We search for the pressure that brings the lattice parameter a of SiC (P6_3mc) to 3.078 Å within 0.002 Å, using MACE-MPA-0 in MACE 0.3.16. The setup permits calculations at 0, 3, 6 and 9 GPa and at no other settings.

At 9 GPa, the first run yields 3.064 Å. The current result is too low, and pressure usually shortens the lattice parameters. The search therefore tries 3 GPa next and obtains 3.091 Å. The straight line through the two latest runs hits the target at about 5.9 GPa. We take 6 GPa, the nearest setting, and obtain 3.077 Å. This is close enough to 3.078 Å to meet the tolerance, so no further runs follow.